This section searches 10 crystals of space group P-3m1 for a density of 11.31 g/cm³, with a tolerance of 0.20 g/cm³. Each candidate is calculated in turn with PET-OMat-S using UPET. Each candidate's mean atomic mass is known in advance and appears in the following table.

| candidate | mean atomic mass (u) |
|---|---|
| SrZn2N2 | 49 |
| InAg | 111 |
| InAlN2 | 42 |
| Zr3CN2 | 52 |
| Ba3CaMn4O12 | 43 |
| LiTiS2 | 30 |
| ScGaBN3 | 28 |
| Ge3Sn | 84 |
| SrAl2Si2 | 40 |
| Hg3Bi2 | 204 |

Within crystals of space group P-3m1, earlier results link a higher mean atomic mass to a higher density in most cases. The candidates are chosen accordingly.

1. The search starts with Ge3Sn, whose density comes out as 5.17 g/cm³.
2. Because the result is too low, Hg3Bi2 is calculated next. Its mean atomic mass of 204 u is higher, and it yields 11.20 g/cm³.

The crystal therefore meets the requirement, and no further candidate is examined.